Consider 13 crystals of space group Fm-3m. Using PBE in SIESTA 5.4.2, we calculate the maximum zone-centre phonon frequency without LO shift candidate by candidate until one reaches 413.5 cm⁻¹ within 20.0 cm⁻¹. Earlier calculations give the mean nearest-neighbour distance of each candidate, as listed in the table below.

| candidate | mean nearest-neighbour distance (Å) |
|---|---|
| Cs2RbBiF6 | 2.577 |
| Nb3Mo | 2.832 |
| TaW3 | 2.785 |
| BiF3 | 2.517 |
| Ca2FeH6 | 1.798 |
| NbW3 | 2.781 |
| Li3Zn | 2.745 |
| Ba2HfTiO6 | 2.197 |
| K2NbBiO6 | 2.202 |
| ZrVCl6 | 2.449 |
| K2NbSbO6 | 2.176 |
| BaSrHf2O6 | 2.264 |
| ZrGe2SnO6 | 2.223 |

For crystals of space group Fm-3m, earlier results indicate that mean nearest-neighbour distance and maximum zone-centre phonon frequency without LO shift mostly run against each other. A larger mean nearest-neighbour distance tends to mean a smaller value of maximum zone-centre phonon frequency without LO shift, and we let this steer the search.

The search opens with BaSrHf2O6, whose maximum zone-centre phonon frequency without LO shift is 819.3 cm⁻¹.

Since the result is too high, we choose Cs2RbBiF6, whose mean nearest-neighbour distance of 2.577 Å is larger. The calculation gives 453.4 cm⁻¹.

This is too high, so we turn to a crystal with a larger mean nearest-neighbour distance: Li3Zn, whose mean nearest-neighbour distance is 2.745 Å. It gives 399.9 cm⁻¹.

With this result the search ends, since the crystal matches the target of 413.5 cm⁻¹.